Target: a transverse speed of sound of 2.3 km/s for GaSb (zinc blende), with a tolerance of 0.1 km/s. The setting to vary is the share of Sb replaced by P, and the calculations use PBE in VASP. We can only run the calculations at 0, 25, 50, 75 and 100 %.

The first run, at 75 %, gives 3.1 km/s.

That is too high. One run does not show which way to go, so a second run follows at 50 %. It gives 2.7 km/s.

A linear estimate based on the last two runs gives 25 %. Next is 25 %, the closest available setting, with a result of 2.5 km/s.

The last step went the right way but not far enough, so we go further, to 0 %. It gives 2.3 km/s.

The value lies within the tolerance of the target, so no further runs are needed.